Finding the share of Nb replaced by Ta that gives KNbS3 (R3m) a chosen density

The density of KNbS3 (R3m) depends on the share of Nb replaced by Ta. We look for the share of Nb replaced by Ta that gives 3.6 g/cm³, within 0.1 g/cm³. For this we run PBEsol calculations in VASP 6.6.1. The runs are limited to 0, 25, 50, 75 and 100 %.

The first setting tried is 100 %. It yields 4.6 g/cm³. The first run sits at one end of the available settings. Its value is too high. Settings on one side remain to be tried. Next comes 75 %, with a result of 4.3 g/cm³. A linear estimate from the last two runs points to about 17 %. We take the nearest setting, 25 %. The result is 3.6 g/cm³. This value is close enough to the target. No further runs are needed.